This section determines the pressure that gives CuSbSeO (R3m) a volume per atom of 17.1 Å³, within 0.1 Å³, from SevenNet-l3i5 calculations in SevenNet. The available settings are limited to 0, 2, 4 and 8 GPa.

Our starting point is 0 GPa, with a result of 18.8 Å³. The current value is too high. Since pressure lowers the volume per atom, the next run uses 2 GPa and gives 18.3 Å³. The last two runs define a straight line that meets the target at about 6.8 GPa. We therefore calculate at 8 GPa, the nearest option, which gives 17.1 Å³. This lies within the tolerance of the target, and the search ends here.